Finding the strain along [100] under uniaxial stress that gives BaMgTe2O7 (Ama2) the wanted volume per atom

The goal is a volume per atom of 14.99 Å³ for BaMgTe2O7 (Ama2), within 0.02 Å³. We vary the strain along [100] under uniaxial stress and calculate each setting with PET-OMat-S in UPET. Only -3, -1.5, 0, +1.5 and +3 % are available as settings for the runs.

We begin with 0 %, which gives 14.80 Å³. The current value is too low. Physics tells us that stretching a crystal usually gives it more volume. On that basis we pick +1.5 % next and get 14.89 Å³. A straight line through the last two runs reaches the target at about +3.2 %. The nearest available setting is +3 %, which gives 14.98 Å³. This lies within the tolerance, so the search stops here after three runs.